On finding a specified elastic constant C33 among crystals that contain vanadium

The question is which of 11 crystals that contain vanadium has an elastic constant C33 of 401 GPa, within 10 GPa. The elastic constant C33 is calculated for one candidate at a time with PET-MAD-S 1.6 in UPET. Values of the formation energy are available for every candidate from prior calculations. They are given in the table.

```json
[
  {"candidate": "VRuGe (P-6m2)", "formation energy (eV/atom)": -0.23},
  {"candidate": "ZrVRu (P-62m)", "formation energy (eV/atom)": -0.17},
  {"candidate": "VAlGe2 (R3m)", "formation energy (eV/atom)": 0.45},
  {"candidate": "VMo2N3 (R32)", "formation energy (eV/atom)": -0.78},
  {"candidate": "Hf2VN3 (P-3m1)", "formation energy (eV/atom)": -1.68},
  {"candidate": "HfNbV4 (R-3m)", "formation energy (eV/atom)": 0.02},
  {"candidate": "VGe2Sb (R3m)", "formation energy (eV/atom)": 0.26},
  {"candidate": "V2Al5 (P4/mbm)", "formation energy (eV/atom)": -0.23},
  {"candidate": "VGaC2 (R3m)", "formation energy (eV/atom)": 0.26},
  {"candidate": "V6AlSiC4 (P-6m2)", "formation energy (eV/atom)": -0.63},
  {"candidate": "VPdGe (P4/nmm)", "formation energy (eV/atom)": -0.33}
]
```

Among crystals that contain vanadium, a higher formation energy has mostly gone with a lower elastic constant C33 in earlier results, and the choice is made accordingly.

VGaC2 is calculated first and gives 283 GPa. The value lies below the target. Choosing a lower formation energy, the next candidate is VPdGe at -0.33 eV/atom, giving 313 GPa. This is too low, so a crystal with a lower formation energy is taken next: V6AlSiC4, with a formation energy of -0.63 eV/atom. It gives 373 GPa. By a linear estimate, the target corresponds to a formation energy of about -0.77 eV/atom. The candidate nearest to this, VMo2N3 at -0.78 eV/atom, yields 573 GPa. The four runs made did not yield the wanted crystal. Its formation energy is expected to lie between -0.78 eV/atom and -0.63 eV/atom, an estimate based on the results so far and on the rule that directed the search. Every untried candidate lies outside this interval. The closest value obtained was 373 GPa, for V6AlSiC4.